Target: a minimum direct gap of 1.633 eV for ScSb3Te2Se4 (single layer), within 0.008 eV. Variable: strain along the line at right angles to a shortest lattice vector under uniaxial stress. Method: HSE06 in VASP. The crystal structures were relaxed beforehand with a different method, r2SCAN. Runs can be made only at 0, +1, +2 and +3 %. Settings in between cannot be run.

A first calculation at 0 % yields 1.609 eV.

The first run used a setting at one end of the range. Its result was too low. Only settings on one side remain. The next run uses +1 % and gives 1.650 eV.

No setting meets the tolerance. 0 % and +1 % are neighbouring settings. The target 1.633 eV lies between their results, but neither result is close enough. The closer one is +1 %, with 1.650 eV. A straight line between the two results reaches the target at about +0.6 %.